The question addressed here is which of 9 crystals of space group I4_1/a that contain oxygen has a density of 7.4 g/cm³, within 0.1 g/cm³. The density is calculated for one candidate at a time with SevenNet-l3i5 in SevenNet 0.13.0. The mean atomic mass of each candidate is already known and is listed in the following table.

```
candidate	mean atomic mass (u)
HfTiO4	48.39
BiAsO4	57.98
KBrO4	30.50
AgReO4	59.68
TiSnO4	38.43
YVO4	33.97
HfGeO4	52.52
GeSnO4	42.56
CaSeO4	30.51
```

Prior results for crystals of space group I4_1/a that contain oxygen suggest that the density is mostly higher where the mean atomic mass is higher, and the search makes use of this relation. For CaSeO4, the first candidate, the density is found to be 3.9 g/cm³. Since the value falls short of the target, the search turns to a crystal with a higher mean atomic mass, namely HfGeO4 (52.52 u). The result is 8.3 g/cm³. According to a straight line through the two most recent results, the target corresponds to a mean atomic mass of about 48.02 u. The candidate closest to this value is HfTiO4, with 48.39 u, and it produces 7.5 g/cm³. The result matches the target of 7.4 g/cm³, so this crystal is the one sought, found after three runs.